## Finding the biaxial strain in the (0001) plane that gives TiO (P-62m) a set density of states near the Fermi level

Search over biaxial strain in the (0001) plane for TiO (P-62m): the density of states near the Fermi level should come to 0.741 states/eV per atom within 0.010 states/eV per atom. Calculations: GFN1-xTB, tblite. The available settings are -0.75, 0, +0.75 and +1.5 %, and no runs can be made at other values.

Run 1 at +0.75 % yields 0.907 states/eV per atom. Above target. To find the direction, a second run at 0 %: 0.833 states/eV per atom.

From a linear estimate, the target lies at about -0.93 %. Running the nearest setting, -0.75 %: 0.743 states/eV per atom. This meets the target within the tolerance, and no further runs are needed.